## Progress report: searching crystals that contain sulfur for a chosen volume per atom

Which of the 9 crystals that contain sulfur reaches a volume per atom of 22.4 Å³, within 0.3 Å³? We answer this by calculating candidates one at a time with PBEsol in VASP 6.6.1.

To guide the choice, the table gives the mean atomic mass of every candidate, which we already have.

<table>
<tr><th>candidate</th><th>structure</th><th>mean atomic mass (u)</th></tr>
<tr><td>Zn2Cd2Hg2Se3S3</td><td>Pm</td><td>90.8</td></tr>
<tr><td>Li2ZrNiS4</td><td>P2/m</td><td>36.5</td></tr>
<tr><td>MgZn7Se2S6</td><td>P3m1</td><td>52.0</td></tr>
<tr><td>CdHgS2</td><td>P-4m2</td><td>94.3</td></tr>
<tr><td>La8SeS7O4</td><td>Pm</td><td>73.9</td></tr>
<tr><td>Zr2SeS</td><td>Imm2</td><td>73.4</td></tr>
<tr><td>La4C4S3O</td><td>Cm</td><td>59.7</td></tr>
<tr><td>Fe2PS5</td><td>Imma</td><td>37.9</td></tr>
<tr><td>Ge3Se2S</td><td>P-3m1</td><td>68.0</td></tr>
</table>

Earlier results for crystals that contain sulfur show that those with a higher mean atomic mass mostly have a larger volume per atom. We use this to guide the choice of candidates. The first candidate is Li2ZrNiS4, and its volume per atom comes out as 16.5 Å³. The target lies higher, so we went to a crystal with a higher mean atomic mass: La8SeS7O4, at 73.9 u, which gives 22.3 Å³. With this value inside the tolerance, the search is complete and this crystal is the answer.